We want to find the pressure at which Cu3Au (Cu3Au type) has a Fermi velocity of 9.238 ×10⁵ m/s, to within 0.010 ×10⁵ m/s, using r2SCAN in VASP 6.6.1. The settings open to us are 0, 4, 8, 12 and 16 GPa, and no runs are possible in between.

The first run, at 0 GPa, gives 9.149 ×10⁵ m/s. The first run used the setting at the very end of the range, and its result came out too low. That leaves only the settings on one side of it, so the next run used 4 GPa, which gave 9.212 ×10⁵ m/s. The last step went the right way but not far enough, so the next run goes further, to 12 GPa. It gives 9.357 ×10⁵ m/s. The target falls between the values at 4 GPa and 12 GPa. A run at 8 GPa, in between, yields 9.282 ×10⁵ m/s. The search ends without a setting that meets the tolerance. The target of 9.238 ×10⁵ m/s lies between the results for the neighbouring settings 4 GPa and 8 GPa, but neither comes close enough. The nearer of the two is 4 GPa, with 9.212 ×10⁵ m/s, and a straight line between the two results reaches the target at about 5.5 GPa.